At which pressure does the volume per atom of FeCoNi2 (F-43m) reach 10.875 Å³, within 0.020 Å³? We answer this with PBE calculations in VASP 6.6.1. Runs are possible only at 0, 3, 6 and 9 GPa.

At 0 GPa, the first run gives 11.196 Å³. The value so far is too high. Since pressure lowers the volume per atom, the next setting is 6 GPa. It gives 10.870 Å³.

That is close enough to 10.875 Å³. No further runs are needed. For exactly 10.875 Å³, interpolation between runs gives a setting of about 5.91 GPa.